**Screening crystals of space group P-1 for a target band gap**

Which of 8 crystals of space group P-1 has a band gap of 4.809 eV? A deviation of up to 0.100 eV is accepted. The band gap is computed with PBE0@PBE in GPAW 26.7.0, for one crystal after another. Structure relaxation was done in a separate step with r2SCAN+D3(BJ).

The search uses the known mean atomic mass of each candidate, given below.

```json
[
  {"candidate": "In2Ge4O11", "mean atomic mass (u)": 41},
  {"candidate": "Ga2Ge4O11", "mean atomic mass (u)": 36},
  {"candidate": "As2PH5O10", "mean atomic mass (u)": 19},
  {"candidate": "AsP2H5O10", "mean atomic mass (u)": 17},
  {"candidate": "As3H5O10", "mean atomic mass (u)": 22},
  {"candidate": "Al2Ge4O11", "mean atomic mass (u)": 31},
  {"candidate": "MoTe4Br", "mean atomic mass (u)": 114},
  {"candidate": "P3H5O10", "mean atomic mass (u)": 14}
]
```

Earlier results for crystals of space group P-1 show that those with a higher mean atomic mass mostly have a smaller band gap. This guides the choice of candidates.

The search begins with As2PH5O10, which gives a band gap of 6.708 eV.

The target is lower than this result. The next choice is Ga2Ge4O11, whose mean atomic mass is higher, at 36 u. It gives 4.626 eV.

From the two latest results, a linear estimate puts the target at a mean atomic mass of 35 u. The next candidate is Al2Ge4O11, whose mean atomic mass is 31 u. The calculation gives 4.989 eV.

The search ends without a match. The results so far and the search rule place the wanted mean atomic mass between 31 u and 36 u. None of the untried candidates has a value in that range. The closest result was for Al2Ge4O11, with 4.989 eV.